Search over biaxial strain in the (001) plane for Cr6IrRuN2 (P4/mmm), target density 9.372 g/cm³ within 0.020 g/cm³, using PBE in VASP. The settings are limited to 0, +1, +2 and +3 %.

Beginning at +3 %: 9.121 g/cm³. Stretching a crystal usually lowers its density. With the value too low, this points to +1 %, which gives 9.384 g/cm³. That meets the target of 9.372 g/cm³ within tolerance after two runs. Search complete.